Finding the strain along [001] under uniaxial stress that gives MgSe (rock salt) a chosen mean nearest-neighbour distance

For MgSe (rock salt), which strain along [001] under uniaxial stress gives a mean nearest-neighbour distance of 2.698 Å? Within 0.001 Å is close enough. Calculations with r2SCAN+D3(BJ) in the unnamed plane-wave code will tell. Only a fixed set of settings is allowed: 0, +1.2, +2.4 and +3.6 %.

We start at 0 %. The result is 2.717 Å. The first setting was the outermost one available. Its value was too high. So the remaining choices all lie on one side. We try +1.2 % next and obtain 2.710 Å. A linear estimate from the last two points puts the target near +3.3 %. We run at +3.6 %, the closest setting on offer, and get 2.698 Å. The result falls within the tolerance. No further runs are needed.